### Tuning the in-plane stress of Mn2Sn (P6_3/mmc) by biaxial strain in the (0001) plane

Calculations with PET-OMat-S, performed in UPET, are used to determine the biaxial strain in the (0001) plane at which the in-plane stress of Mn2Sn (P6_3/mmc) equals 4.3 GPa to within 0.5 GPa. Within this study, a crystal can be evaluated at -2, -1, +1 and +2 % only.

The first run, at +1 %, gives 2.3 GPa. So far the value is too low. It is known that more stretching needs more tensile stress. The search therefore moves to +2 %, and the result is 4.1 GPa. With this result inside the tolerance, the search is complete after two runs.